### Dependence of the lattice parameter a of ZrHf2TiN4 (Cmmm) on the pressure and search for a target value

Calculations with PET-MAD-S 1.6, performed in UPET 0.3.1, are used to find the pressure that brings the lattice parameter a of ZrHf2TiN4 (Cmmm) to 6.301 Å within 0.003 Å. Runs can be carried out at 0, 2, 4 and 8 GPa and at no other settings.

The first calculation, at 0 GPa, gives 6.335 Å. The last value was found to be too high. This points to the side of 2 GPa, because pressure usually shortens the lattice parameters, and a value of 6.317 Å was obtained with that setting. Assuming a linear dependence between the last two points, the target would be reached at about 3.8 GPa. At 4 GPa, the nearest setting available, 6.300 Å is obtained. This result meets the target within the tolerance. The search was accordingly concluded, three runs having been made in all.